The task: among 14 crystals that contain arsenic, find one with a Fermi velocity of 5.586 ×10⁵ m/s, within 0.200 ×10⁵ m/s. Each candidate takes a PBE+D3(BJ) calculation in VASP, run one after another.

Earlier calculations give the volume per atom of each candidate:

\begin{tabular}{lr}
\hline
candidate & volume per atom (Å³) \\
\hline
InAuAsBr (P3m1) & 30.207 \\
SbAsPN (P3m1) & 20.239 \\
SrGeAs2 (P3m1) & 31.157 \\
InAuAsCl (P3m1) & 29.159 \\
TaAs2 (I4/mmm) & 16.297 \\
In2SbAs (P4mm) & 25.579 \\
NbAsBr (P3m1) & 21.107 \\
BaGeAs2 (P3m1) & 33.125 \\
GePbAs2 (P3m1) & 29.765 \\
GaSbAs2 (P3m1) & 27.799 \\
AlCuAsI (R3m) & 22.460 \\
GaSbAsN (R3m) & 19.317 \\
AlTlAs2 (P4/mmm) & 21.503 \\
AlCuAsBr (R3m) & 20.821 \\
\hline
\end{tabular}

We can use a trend from earlier results: in crystals that contain arsenic, a larger volume per atom usually comes with a lower Fermi velocity.

1. First comes GePbAs2: 3.682 ×10⁵ m/s.
2. This lies below the target. A crystal with a smaller volume per atom comes next, namely In2SbAs (25.579 Å³), and the result is 5.538 ×10⁵ m/s.

So this is the crystal we wanted, found after two runs.